Matching a target ionisation energy within a set of films that contain arsenic

To find a crystal with an ionisation energy of 4.75 eV (tolerance 0.02 eV) among 9 films that contain arsenic, we calculated candidates individually with PBE in GPAW with local orbitals.

Below, the candidates are listed together with their band gap, taken from earlier calculations.

```
candidate        crystal structure    film  band gap (eV)
GaInSbAs(010)                 Pmm2  11.0 Å           0.28
GaAs(11-20)               wurtzite   8.1 Å           1.45
Mg2AsI(11-20)                  R3m   4.4 Å           2.07
AlGaIn2As4(010)                 Cm   8.4 Å           1.16
AlInAsP(11-20)                 R3m   6.2 Å           0.50
TiSnAs2Te2(100)               Imm2   3.6 Å           0.65
Ga5Sb4As(100)                 Imm2   6.5 Å           0.22
In2AsN(11-20)                 P3m1   3.9 Å           1.40
Ga2In3As5(010)                  Cm   6.4 Å           0.49
```

The choice of the next candidate was based on earlier results for films that contain arsenic, in which a larger band gap mostly accompanies a higher ionisation energy. With In2AsN(11-20) as the first candidate, the ionisation energy is 4.87 eV. With the value above the target, we turned to AlGaIn2As4(010), whose band gap is smaller at 1.16 eV, giving 4.94 eV. Moving away from the target, the result of AlGaIn2As4(010) shows that the band gap is not the only relevant factor. We continued with further candidates. Next, TiSnAs2Te2(100) was chosen for its smaller band gap of 0.65 eV, since the previous value was too high. It yields 4.76 eV. This crystal is therefore the one sought, and the search ended after three runs.